Which biaxial strain in the (001) plane gives CdPb3Te4 (Pm-3m) the density we want?

Here the task is to tune the biaxial strain in the (001) plane until the density of CdPb3Te4 (Pm-3m) is 7.99 g/cm³, within 0.02 g/cm³. The runs are done with PBEsol in the unnamed plane-wave code. In this exercise, calculations are limited to 0, +0.8, +1.6 and +2.4 %.

The first run, at 0 %, gives 8.11 g/cm³. The current value is too high. We know that stretching a crystal usually lowers its density. That points to +0.8 % as the next setting, and it gives 7.99 g/cm³. This is within the tolerance, so the search ends here.